The target here is a density of 3.21 g/cm³ for BiCl3 (ReO3 type), accepted within 0.01 g/cm³. Runs at different values of the biaxial strain in the (001) plane are calculated with PBE in VASP until one meets it. Calculations are possible at -2, -1, 0, +1 and +2 %. Settings in between these values are not covered.

The starting point is 0 %, and the result there is 3.27 g/cm³. The current result is too high. Since stretching a crystal usually lowers its density, the next setting is chosen on the side that corrects this, which is +2 %. It gives 3.15 g/cm³. A straight line through the last two runs reaches the target at about +1.0 %. The nearest available setting is +1 %, which gives 3.21 g/cm³. That is close enough to the target of 3.21 g/cm³, and the search stops after three runs.